Dependence of the band gap of MgGeN2 (Pna2_1) on the biaxial strain in the (100) plane

This section determines the biaxial strain in the (100) plane that brings the band gap of MgGeN2 (Pna2_1) to 2.495 eV, to within 0.020 eV, using optB88-vdW as implemented in VASP. Calculations are available only at the settings 0, +1, +2 and +3 %.

The search begins at 0 %, where the result is 2.572 eV.

First run: extreme setting, value too high. Only the settings on one side remain, so +2 % comes next. Result: 2.350 eV.

The last two results, joined by a straight line, point to about +0.7 %. Since the nearest available setting is +1 %, the next run is made there. It gives 2.498 eV.

This meets the target of 2.495 eV within the tolerance, and the search concludes after three runs.